This memo records a search for the isotropic strain at which BN (zinc blende) has a band gap of 4.55 eV, within 0.01 eV, using PBE in the unnamed code. Calculations can be carried out for -2.77, -1.39, 0, +2.22 and +2.54 % only, and at no other setting.

The first run, at 0 %, gives 4.46 eV. Too low. To establish the direction, the next run is at −2.77 %, which gives 4.55 eV. This is within tolerance of the target, and the search ends.